The task is to identify, from 8 crystals of space group I-4, a crystal whose minimum direct gap equals 2.8 eV within 0.1 eV. I proceed candidate by candidate, calculating the minimum direct gap with WC in FLEUR. I did not relax the structures with the method used for the properties but beforehand, with HSE06. To guide the search, I use the mean atomic mass, which is known for all candidates and given below.

```
candidate    mean atomic mass (u)
LiAl2AgSe4                     61
AlAg2BSe4                      71
ZnCuAgSiSe4                    73
LiAl2AgS4                      37
AlAu2BSe4                      93
GaInCu2S4                      55
LiAl2AgTe4                     85
MgCuAgSiSe4                    67
```

To choose among the candidates, I rely on a trend seen in earlier results for crystals of space group I-4: where the mean atomic mass is higher, the minimum direct gap is mostly smaller.

The search starts with AlAg2BSe4. Its minimum direct gap is 1.2 eV. Too low. The next choice is therefore LiAl2AgS4, with a lower mean atomic mass of 37 u. Its result is 2.8 eV. This crystal is the one sought, and two runs were enough to find it.